The aim is to find the share of Al replaced by Si that brings the distance to the site's neighbours of Al2Cu2Rh (R3m) to 2.6422 Å, within a tolerance of 0.0040 Å. The calculations are carried out with PET-MAD-S 1.6 in UPET. No settings other than 0, 7.14, 12.5 and 25 % could be computed in this series.

The series began at 7.14 %, with a result of 2.6306 Å. The value falls short of the target, and one run alone does not indicate the direction. A second run at 0 % gave 2.6505 Å. The target of 2.6422 Å is bracketed by the results for 0 % and 7.14 %, which are neighbours among the available settings. Both miss the tolerance, so no setting is accepted. The result for 0 % is the closest, at 2.6505 Å. By linear interpolation the target would be reached at about 3.0 %.